## Biaxial strain in the (10-10) plane required for a given volume per atom of ZnO (wurtzite)

At what biaxial strain in the (10-10) plane does ZnO (wurtzite) have a volume per atom of 11.96 Å³, within 0.03 Å³? Calculations with Tersoff in LAMMPS 22 Jul 2025 answer this. Of all possible settings, only -2.4, -1.2, 0, +1.2 and +2.4 % are covered by calculations.

A first calculation at -2.4 % returns 11.59 Å³. It is known that stretching a crystal usually gives it more volume. With the current value too low, the next run uses 0 % and yields 11.79 Å³. On a straight line through the previous two results the target falls at about +2.0 %. Running at +2.4 %, the nearest setting, gives 12.09 Å³. A straight line through the last two runs reaches the target at about +1.4 %. The nearest available setting is +1.2 %, which gives 11.94 Å³. Here the result is close enough to 11.96 Å³ to fall within the tolerance, which ends the search.

The runs described above are listed below in the order in which they were made.

```
strain (%)  volume per atom (Å³)
-2.4                       11.59
0                          11.79
2.4                        12.09
1.2                        11.94
```